### Finding one of the crystals of space group P4/nmm with the wanted elastic constant C11

Our aim was to identify, among 9 crystals of space group P4/nmm, a crystal with an elastic constant C11 of 102.35 GPa to within 6.00 GPa. Each candidate's elastic constant C11 was calculated in turn with PET-OMat-S in UPET.

The table below lists the volume per atom of the candidates, taken from calculations carried out earlier.

| candidate | volume per atom (Å³) |
|---|---|
| AlFe2Co4Ge | 11.7 |
| CaFeSbF | 18.2 |
| ZrBrCl | 24.0 |
| CaMnZn | 21.5 |
| VSiGe | 13.9 |
| MgScBiSb | 25.3 |
| RbLiSe | 27.2 |
| LiScCoH5 | 8.3 |
| ZrCuSn2 | 20.4 |

Earlier results for crystals of space group P4/nmm show that those with a larger volume per atom mostly have a lower elastic constant C11, and this was used to guide the choice of candidates.

A first calculation, for AlFe2Co4Ge, yielded an elastic constant C11 of 327.24 GPa.

The result was too high. We therefore chose a candidate with a larger volume per atom, RbLiSe with 27.2 Å³, and obtained 40.71 GPa.

A linear estimate from the latest two points places the target at a volume per atom of about 23.9 Å³, and ZrBrCl, whose volume per atom of 24.0 Å³ is closest among those left, gave 99.71 GPa.

With this result the sought crystal had been found, and no further candidates were examined.